Exercise: find the pressure for which the lattice parameter a of Si5SnC4 (R3m) equals 3.1203 Å to within 0.0010 Å. We use GFN1-xTB, as implemented in tblite 0.8.0. Only the settings 0, 1.5, 3 and 4.5 GPa are available for the calculations.

Start with a run at 1.5 GPa. This gives 3.1112 Å. The value so far is too low. We know that pressure usually shortens the lattice parameters. This tells us which side to search. The next setting is 0 GPa, and it gives 3.1206 Å. This is within the tolerance. The search ends here. If we interpolate between the runs, the exact value 3.1203 Å lies at roughly 0.05 GPa.